The aim is to find the biaxial strain in the (001) plane at which the in-plane stress of BaSrZrTiO6 (F-43m) reaches -7.17 GPa, within 0.60 GPa. This is determined by calculations with MACE-MPA-0 in MACE. Calculations can be carried out only at the following settings: -2, -1, +1 and +2 %.

The search begins at +1 %, where the result is 3.00 GPa. At this stage the result was too high. It is known that more stretching needs more tensile stress. Accordingly, the search moved to -2 %, where the calculated value was -7.17 GPa. This result lies within the tolerance, and the search ended.